I looked for a crystal among 11 crystals that contain lithium with a band gap of 1.1 eV within 0.1 eV, calculating one candidate at a time with r2SCAN in VASP.

Earlier calculations already give the formation energy of every candidate. They are listed below.

| candidate | structure | formation energy (eV/atom) |
|---|---|---|
| Li3YBr6 | Fm-3m | −1.761 |
| Li2TiTeO6 | R3 | −2.251 |
| Li6CS | P-6m2 | −0.379 |
| Li2Ge5 | P4/mbm | −0.020 |
| CsLi2Sb | Heusler | −0.449 |
| Li2TiWO6 | P4/mmm | −2.558 |
| Li8ZrSnO8 | Amm2 | −2.361 |
| LiNbS3 | R3c | −1.120 |
| LiTaSe3 | R-3c | −0.875 |
| Li2SnO3 | Cmc2_1 | −1.968 |
| KLiZnTe2 | I-4m2 | −1.014 |

Earlier results for crystals that contain lithium point to a rule that holds for most of them: a higher formation energy goes with a smaller band gap. The candidates were picked on that basis.

1. For Li2TiTeO6, the first candidate, the result is 2.9 eV.
2. Since the value is too high, the next choice is LiNbS3, whose formation energy is higher at −1.120 eV/atom. The result is 1.1 eV.

So this crystal is the one that was wanted, and no further candidates need to be checked.